Selecting from crystals that contain aluminium by band gap

Among 11 crystals that contain aluminium, which reaches a band gap of 4.716 eV to within 0.200 eV? Calculations with VASP 6.6.1 at the mBJ level, one crystal at a time, decide it. These calculations use structures relaxed with r2SCAN.

Known values of the mean atomic mass for the candidates:

```
candidate    structure  mean atomic mass (u)
GaAlAs2             P1                    62
Al2O3             Ia-3                    20
AlIn3Tl2Sb6       C222                   126
ZnAlInTe2S2         C2                    75
AlIn2P3           P3m1                    58
LuScAlInO6          R3                    46
ZnAl2Se4           I-4                    62
Y2AlIn3N6           Cm                    53
Zn4AlGaO7     P6_3/mmc                    36
Al5InN6             Cm                    28
Al3CuAs2Se2      P-4m2                    57
```

Earlier results show that, for crystals that contain aluminium, the band gap is mostly smaller when the mean atomic mass is higher. This guides which candidate comes next. First up is Al3CuAs2Se2: 1.581 eV. Too low. Next is Al2O3, with the lower mean atomic mass of 20 u, giving 7.403 eV. From a straight line through the last two points, the mean atomic mass should be near 37 u. We choose Zn4AlGaO7, with 36 u, and obtain 2.723 eV. A linear estimate from the last two results points to a mean atomic mass near 29 u, so we take Al5InN6 (28 u), the nearest remaining, and get 3.613 eV. No untried candidate has a mean atomic mass between 20 u and 28 u, the range indicated by the results and the search rule. The search therefore ends after four runs without a match, with Al5InN6 closest at 3.613 eV.